Which of 15 crystals that contain antimony has an effective hole mass of 0.32 mₑ, within 0.03 mₑ? To find out, the effective hole mass is calculated with PBE in FLEUR, one candidate at a time. All values refer to crystal structures that were relaxed beforehand with PBEsol.

The table below gathers the minimum direct gap of each candidate, taken from earlier calculations.

```
candidate              minimum direct gap (eV)
CuSbS2 (P3m1)                             0.38
Li3Sb (Fm-3m)                             2.46
AlGa2SbAs2 (I-4m2)                        0.33
BaMg2Sb2 (P-3m1)                          1.55
PbSb2O6 (P-31m)                           2.43
AlGaSbAs (P3m1)                           0.31
NaSbTeSe (P3m1)                           0.37
CaLiSb (P4/nmm)                           0.80
LiSbTe2 (R-3m)                            0.76
Ca3SbN (Pm-3m)                            0.37
AlGaSbP (R3m)                             0.45
Li3Sb (P6_3/mmc)                          1.89
AlBSbAs (R3m)                             1.18
SrSb2O6 (P-31m)                           3.35
TaFeSb (half-Heusler)                     1.55
```

For crystals that contain antimony, previous calculations show that those with a larger minimum direct gap usually also have a larger effective hole mass, and the search makes use of this trend.

The first candidate is SrSb2O6, and its effective hole mass comes out at 3.83 mₑ.

Being too high, the result points towards a smaller minimum direct gap, so AlGaSbAs is tried next. Its minimum direct gap is 0.31 eV, and it yields 0.13 mₑ.

Drawing a straight line through the two latest results suggests a minimum direct gap of roughly 0.47 eV. The nearest remaining candidate is AlGaSbP, at 0.45 eV, which yields 0.15 mₑ.

Being too low, the result points towards a larger minimum direct gap, so LiSbTe2 is tried next. Its minimum direct gap is 0.76 eV, and it yields 0.62 mₑ.

The search closes here with nothing found. The results so far, read together with the rule that guided each choice, place the wanted minimum direct gap between 0.45 eV and 0.76 eV. No candidate left to try lies in that range, and the closest any result came was AlGaSbP's 0.15 mₑ.